Tuning the band gap of AlPO4 (P2_1) by biaxial strain in the (010) plane

Calculations with HSE06@PBE in GPAW 26.7.0 were used to determine the biaxial strain in the (010) plane for which AlPO4 (P2_1) reaches a band gap of 7.188 eV, within 0.010 eV. Before the calculations, the structures were relaxed with a different method, PBE. Calculations are available only at -3, -1.5, 0, +1.5 and +3 %, so the answer is limited to these settings.

The search began at -3 %, where the value is 7.327 eV.

With the first run at an extreme setting giving too high a value, there was only one way to go, and 0 % was run next, giving 7.252 eV.

The last two runs, joined by a straight line, suggest roughly +2.6 %, and the nearest setting we could use, +3 %, yields 7.151 eV.

From a straight line through the two latest points, the target should lie at about +1.9 %. The closest setting, +1.5 %, gives 7.210 eV.

The neighbouring settings +1.5 % and +3 % bracket the target of 7.188 eV, but both results fall outside the tolerance, and the search stops without a match. The nearest result is 7.210 eV at +1.5 %. Joining the two results by a straight line gives about +2.1 % for the target.